### A crystal of the required formation energy among crystals of space group R3m that contain arsenic

Using PET-OMAD-S in UPET, we calculated the formation energy of one candidate at a time, looking among 11 crystals of space group R3m that contain arsenic for a value of -0.250 eV/atom within 0.020 eV/atom. For every candidate, the mean atomic mass had been known beforehand. The table below gave it.

| candidate | mean atomic mass (u) |
|---|---|
| Al2AsP | 39.96 |
| Ga2In5As6P | 85.29 |
| In2AsP | 83.88 |
| HgBiAs | 161.50 |
| Ga2AsP | 61.34 |
| CdSnAsN | 80.01 |
| In5As2P3 | 81.69 |
| Al5As2P2N | 36.07 |
| HgPbAsBr | 140.65 |
| HgSbAs | 132.42 |
| Al2SbAs | 62.66 |

Among crystals of space group R3m that contain arsenic, earlier results showed that the formation energy was mostly higher where the mean atomic mass was higher. The search followed this trend.

1. Starting with Al2AsP, we found a formation energy of -0.493 eV/atom.
2. The last value fell short of the target, so CdSnAsN, with its higher mean atomic mass of 80.01 u, was calculated next, giving 0.322 eV/atom.
3. A straight line through the last two results put the target at a mean atomic mass of about 51.90 u. Of the remaining candidates, Ga2AsP came nearest, at 61.34 u, and gave -0.350 eV/atom.
4. According to a straight line through the two latest points, the target corresponded to a mean atomic mass near 64.12 u. We chose Al2SbAs, whose mean atomic mass of 62.66 u came closest, and obtained -0.241 eV/atom.

This crystal met the target within the tolerance, and the search ended after four runs.